How to set the biaxial strain in the (001) plane so that ZnSe (P4/nmm) reaches a chosen maximum zone-centre phonon frequency without LO shift

At what biaxial strain in the (001) plane does ZnSe (P4/nmm) reach a maximum zone-centre phonon frequency without LO shift of 236.8 cm⁻¹, to within 1.0 cm⁻¹? Calculations with PET-MAD-S 1.6+D3(BJ) in UPET 0.3.1 can settle this. For this one, runs can be done at -3, -1.5, 0, +1.5 and +3 % and nowhere in between.

A first calculation at −3 % comes out at 263.1 cm⁻¹. Too high on the first try, and that try was already at one end of the range. So the remaining candidates all lie on one side, and the next run uses −1.5 %, giving 256.2 cm⁻¹. Fitting a straight line to the last two runs suggests +2.7 %. The closest setting on offer is +3 %, and the result is 234.2 cm⁻¹. With the target bracketed by −1.5 % and +3 %, the next step is +1.5 %, which gives 240.9 cm⁻¹. This is a case where the available settings are simply too coarse. The results for the neighbours +1.5 % and +3 % bracket 236.8 cm⁻¹, but neither is within tolerance. The nearest is +3 %, at 234.2 cm⁻¹. A straight-line interpolation between the two suggests about +2.4 %.